I search for the strain along [110] under uniaxial stress at which the uniaxial stress of TiRu (CsCl type) comes to −2.965 GPa, accepting a deviation of 0.600 GPa. Each run is a PET-OMat-S calculation in UPET. Runs are only possible at -2.4, -1.2, +1.2 and +2.4 %.

A first run at +2.4 % yields 5.889 GPa. +1.2 % is the next setting I try, because the value is too high and more stretching needs more tensile stress. It yields 3.009 GPa. A straight line through the last two runs reaches the target at about −1.3 %. The nearest available setting is −1.2 %, which gives −3.114 GPa. That is close enough to the target of −2.965 GPa, and I stop.